Calculations with r2SCAN+D3(BJ) in VASP were used to find the pressure at which H2SeO3 (P1) has a volume per atom of 9.757 Å³, within 0.080 Å³. Runs can be performed at 0, 2, 4 and 6 GPa, and at no other setting.

We started at 0 GPa and obtained 10.614 Å³. So far the result is too high. It is known that pressure lowers the volume per atom. The search therefore moves to 2 GPa. There the value is 9.795 Å³. This lies within the tolerance of the target value. No further runs are needed.